There are 12 crystals of three elements to choose from. We want a density of 17.901 g/cm³, with a tolerance of 0.500 g/cm³. VASP 6.6.1 computes one candidate at a time with PBEsol. The table below lists the known mean atomic mass of each candidate.

| candidate | mean atomic mass (u) |
|---|---|
| IrRuGe (P6_3/mmc) | 121.97 |
| LaFeO3 (cubic perovskite) | 48.55 |
| Nb3VO8 (C2/m) | 38.14 |
| Si7GeC8 (Cm) | 22.83 |
| NiCu2Ag (P4mm) | 73.41 |
| TaPt2Mo (Pmm2) | 166.77 |
| Mg3Ge2O7 (Cmc2_1) | 27.51 |
| ScSbO4 (I-4) | 38.45 |
| LiLaGe (P6_3mc) | 72.83 |
| K3SbO4 (P-43n) | 37.88 |
| TaW2N3 (R32) | 98.44 |
| Cd6SeS5 (P3m1) | 76.14 |

For crystals of three elements, mean atomic masses and densities mostly rise together in earlier results. So a higher mean atomic mass points to a higher density. The choice follows this rule.

We start with Mg3Ge2O7. The result is 4.778 g/cm³. This is too low. So a crystal with a higher mean atomic mass comes next. That is IrRuGe, with a mean atomic mass of 121.97 u. It gives 14.519 g/cm³. The linear estimate from the last two results is a mean atomic mass of about 154.77 u. The closest remaining candidate is TaPt2Mo, with 166.77 u. Its result is 17.999 g/cm³. The search ends with TaPt2Mo. Its value, 17.999 g/cm³, meets the target. It took three runs.